Here we want to know what biaxial strain in the (001) plane brings the volume per atom of ZnCd2Se3 (I-4m2) to 26.726 Å³, within a tolerance of 0.030 Å³. Each step is a calculation with MACE-MPA-0+D3(BJ) using MACE 0.3.16. For this question, the allowed settings are -3, -2, -1 and 0 %. A run at any other setting is not possible.

Our first try is at -2 %, and it gives 26.387 Å³.
So far the value is too low. Since stretching a crystal usually gives it more volume, the next setting should lie on the side this points to, so we try 0 %. It gives 26.735 Å³.
Here the search is complete: 0 % gives 26.735 Å³, which meets the target. In total, two runs were needed.